## Searching films that contain lead for a given band gap

The question is which of 9 films that contain lead has a band gap of 1.81 eV, within 0.08 eV. The band gap is calculated with r2SCAN in VASP 6.6.1, for one candidate at a time.

Earlier calculations give the mean nearest-neighbour distance for every candidate. They are listed below.

| candidate | crystal structure | film | mean nearest-neighbour distance (Å) |
|---|---|---|---|
| Pb5Se2S3(010) | Immm | 6.1 Å | 2.715 |
| PbTe(001) | rock salt | 9.7 Å | 3.170 |
| Sn4PbTe4Se(100) | I4/mmm | 4.4 Å | 2.931 |
| RhPb(10-10) | P6/mmm | 18.0 Å | 2.750 |
| Pb4Te2SeS(010) | C2/m | 8.8 Å | 2.868 |
| MgPbS2(010) | Pmmn | 17.1 Å | 2.616 |
| CdPbTeSe(11-20) | R3m | 4.3 Å | 2.700 |
| MgPbSe2(11-20) | R-3m | 4.1 Å | 2.625 |
| BaPb3(0001) | R-3m | 22.9 Å | 3.372 |

For films that contain lead, a larger mean nearest-neighbour distance mostly goes with a smaller band gap. The search uses this as a guide.

1. The search starts with Pb4Te2SeS(010). It gives 1.38 eV.
2. This is too low. So the next candidate should have a smaller mean nearest-neighbour distance. It is Pb5Se2S3(010), with a mean nearest-neighbour distance of 2.715 Å. It gives 1.87 eV.

This crystal is the one sought. The search took two runs.